Among 9 crystals of the CdI2 type, we search for one with an elastic constant C13 of 147 GPa, within 6 GPa, calculating each candidate in turn with r2SCAN in the unnamed code. The following table collects the formation energy of each candidate, as known from earlier calculations.

```
candidate  formation energy (eV/atom)
TiMo2                         -0.1245
NbRe2                         -0.0739
NbMo2                         -0.0879
TiW2                          -0.0656
Nb2C                          -0.6204
SrSi2                         -0.4209
Ag2F                          -0.8465
Ta2Nb                         -0.0019
Li2F                          -1.9908
```

In earlier results for crystals of the CdI2 type, candidates whose formation energy is higher mostly have an elastic constant C13 that is higher. This guides which one the search tries.

First up is Ag2F, yielding 85 GPa.

Too low. We turn to SrSi2, whose formation energy is higher at -0.4209 eV/atom, and obtain 31 GPa.

Against expectation, SrSi2 takes the result further from the target. The formation energy clearly does not settle everything, and the search goes on. To raise the value, we try Ta2Nb, with a formation energy of -0.0019 eV/atom, which is higher. It returns 151 GPa.

That matches the target of 147 GPa, and the search ends after three runs.